For Tl3PBr6 (Fm-3m), the pressure is varied until the volume per atom reaches 35.00 Å³ within 0.10 Å³, with each run calculated by PBE in GPAW. The choice is limited to 0, 0.5, 1 and 1.5 GPa, because runs were possible only at these settings.

The search begins at 0 GPa, and the result there is 36.00 Å³. Up to this point the value was too high. It is known that pressure lowers the volume per atom, so the search moved to 1 GPa and obtained 34.26 Å³.

The last two runs give a linear estimate of about 0.57 GPa. The nearest setting to this is 0.5 GPa, where the result is 35.06 Å³. This meets the target within the tolerance, which ended the search.